The search covered 14 lead-doped crystals that contain selenium, and the aim was a substitution energy of 1.10 eV, within 0.09 eV. The substitution energy was obtained for each candidate in turn with PBE+D3(BJ) in VASP. The distance to the site's neighbours of each candidate was known from earlier calculations and is listed in the following table.

```
candidate     crystal structure                                                                defect  mean distance to neighbours (Å)
Bi2Sb2Te3Se3                R3m                                            Pb-doped, cell of 30 atoms                            3.037
GaIn3Se3S                  P3m1    Pb-doped, +3% biaxial strain in the (0001) plane, cell of 32 atoms                            2.859
Sb2SeSI2                 P2_1/m                                            Pb-doped, cell of 24 atoms                            2.885
Bi3Se4                     R-3m                                            Pb-doped, cell of 28 atoms                            3.040
TaBiSe4                   P-6m2  Pb-doped, −1.5% biaxial strain in the (0001) plane, cell of 24 atoms                            2.913
InSe                   P6_3/mmc                                            Pb-doped, cell of 32 atoms                            2.864
GaInSeS                    P3m1                                            Pb-doped, cell of 32 atoms                            2.727
Bi5SbSe6                   P3m1                                            Pb-doped, cell of 36 atoms                            3.051
GaInSe2                    P3m1                                            Pb-doped, cell of 32 atoms                            2.845
Al4Se3S                    P3m1    Pb-doped, +3% biaxial strain in the (0001) plane, cell of 32 atoms                            2.760
Ga3InSe3S                  P3m1                                            Pb-doped, cell of 32 atoms                            2.773
BiSbSe3                     R3m                                            Pb-doped, cell of 35 atoms                            3.035
Sb4Te5Se                   R-3m                                            Pb-doped, cell of 30 atoms                            3.103
Al2SeS                      R3m                                            Pb-doped, cell of 28 atoms                            2.740
```

Among lead-doped crystals that contain selenium, a larger distance to the site's neighbours had mostly gone with a lower substitution energy in earlier results. The choice of candidates followed this trend.

A first calculation, for Pb-doped GaInSe2, gave a substitution energy of 1.28 eV. The result exceeded the target, and a candidate with a larger distance to the site's neighbours was chosen, Pb-doped InSe at 2.864 Å. This gave 1.14 eV. This result met the target of 1.10 eV within the tolerance, so the crystal sought had been identified after two runs.